# GaIn3Sb4 (Cm): volume per atom controlled by biaxial strain in the (001) plane

To locate the biaxial strain in the (001) plane that brings the volume per atom of GaIn3Sb4 (Cm) to 33.94 Å³ (tolerance 0.03 Å³), we carried out a series of MACE-MPA-0 calculations with MACE 0.3.16. Calculations are available only at the following settings: -1.5, -1, -0.5 and 0 %.

The search started at 0 % with a result of 34.45 Å³. It is known that stretching a crystal usually gives it more volume. As the value so far was too high, the search moved to -0.5 %, where the result was 34.28 Å³.

From a linear estimate based on the last two runs, the target should be reached near -1.50 %. The run at -1.5 %, the nearest available setting, gives 33.93 Å³. This agrees with the target of 33.94 Å³ within the tolerance, and the search ends after three runs.